## Finding the thickness of a film with (110) faces that gives AlSb (zinc blende) a set electron affinity

At which thickness of a film with (110) faces does the electron affinity of AlSb (zinc blende) reach 4.19 eV, within 0.04 eV? rSCAN calculations in VASP answer this. All crystal structures had been relaxed with PBE before these calculations. Runs can be done only at 6.6, 11, 15.4 and 19.8 Å.

The run at 15.4 Å comes first and returns 4.30 eV. The value exceeds the target. To find the direction, a second run is made at 6.6 Å. It gives 4.97 eV. The last step went the wrong way, so the next run is on the other side, at 19.8 Å: 4.20 eV. At 19.8 Å the result, 4.20 eV, is close enough to 4.19 eV. The search took three runs.